From a set of 13 films that contain indium, a crystal with an ionisation energy of 4.73 eV, allowing a deviation of 0.06 eV, is to be found. Each candidate is calculated individually in VASP 6.6.1 at the r2SCAN level.

The following table lists the band gap of every candidate, as known from earlier calculations.

| candidate | crystal structure | film | band gap (eV) |
|---|---|---|---|
| Sc4InN5(110) | I4/mmm | 6.8 Å | 1.37 |
| GaInO3(11-20) | R3c | 7.9 Å | 1.89 |
| In3SbAsP(010) | Cm | 8.9 Å | 1.28 |
| In2AsP(11-20) | R3m | 4.2 Å | 1.98 |
| AlInO3(10-10) | P6_3/mmc | 5.7 Å | 2.09 |
| Ga3In3Sb2As4(010) | Cm | 6.4 Å | 0.28 |
| LiInSi2O6(001) | C2/c | 7.6 Å | 2.15 |
| AlGaIn2P4(010) | Cm | 6.0 Å | 0.90 |
| In2SbAs(110) | I-42d | 6.7 Å | 0.53 |
| In5Sb3P2(100) | Imm2 | 8.9 Å | 1.28 |
| CuInS2(110) | I-42d | 7.8 Å | 0.97 |
| In3Sb2As(010) | Imm2 | 20.3 Å | 0.40 |
| GaInP2(11-20) | R3m | 4.0 Å | 2.18 |

Candidates are selected using a trend found in earlier results for films that contain indium: those with a larger band gap mostly have a higher ionisation energy.

The first candidate is AlGaIn2P4(010), for which an ionisation energy of 5.63 eV is obtained.

A smaller band gap is sought in the next candidate because the last result lies above the target. This leads to Ga3In3Sb2As4(010), with 0.28 eV, which gives 4.76 eV.

The target is thereby met within the tolerance, and this crystal is taken as the one looked for.